This search determined the biaxial strain in the (001) plane at which the volume per atom of SiGe (Pmm2) equalled 22.14 Å³ within 0.03 Å³, using PET-OMat-S in UPET. The runs were restricted to the following settings: 0, +0.8, +1.6 and +2.4 %.

The search began at 0 %, where the calculation gave 21.95 Å³. The result up to this point was too low. Because stretching a crystal usually gives it more volume, the setting was changed to +1.6 %. This gave 22.38 Å³. A straight line through the last two runs reached the target at about +0.71 %. The nearest available setting, +0.8 %, gave 22.16 Å³. With 22.16 Å³ at +0.8 %, the target of 22.14 Å³ was met after three runs.

A record of all runs, kept in the order in which they were made, follows.

```
strain (%),volume per atom (Å³)
0,21.95
1.6,22.38
0.8,22.16
```